Matching a required ionisation energy within films that contain strontium

The task in this entry is to find, among 11 films that contain strontium, one whose ionisation energy is 5.38 eV within 0.20 eV. Each candidate is calculated separately with HISS in the unnamed plane-wave code. Before these calculations I relaxed the crystal structures with a different method, HSE06.

I list the band gap of each candidate as found in earlier calculations.

| candidate | crystal structure | film | band gap (eV) |
|---|---|---|---|
| SrGeF6(001) | Fm-3m | 12.6 Å | 9.358 |
| Sr2SnO4(110) | Cmce | 7.8 Å | 4.781 |
| SrS3(100) | Aea2 | 10.1 Å | 2.577 |
| SrTa2O6(11-20) | P-31m | 5.3 Å | 6.714 |
| Sr2TiO4(100) | I4/mmm | 9.7 Å | 4.021 |
| SrAlGaSe4(100) | P4/nbm | 15.3 Å | 3.394 |
| SrCa4O5(010) | C2/m | 3.4 Å | 3.940 |
| Sr2MgSb2(100) | Cmc2_1 | 7.1 Å | 0.885 |
| SrMg2As2(11-20) | P-3m1 | 8.8 Å | 2.153 |
| Sr2ZnAsP(110) | Cmc2_1 | 12.2 Å | 1.429 |
| SrB2C2(100) | I4/mcm | 10.8 Å | 2.047 |

In earlier results for films that contain strontium, crystals with a larger band gap mostly had a higher ionisation energy. I rely on this when picking the next candidate.

A first calculation, for SrAlGaSe4(100), gives an ionisation energy of 7.04 eV.

The value exceeds the target. Next comes Sr2ZnAsP(110), with a smaller band gap of 1.429 eV, and it gives 3.08 eV.

A linear estimate from the last two results places the target near a band gap of 2.570 eV. The closest remaining candidate is SrS3(100) (2.577 eV). It gives 5.43 eV.

This is the crystal I was looking for.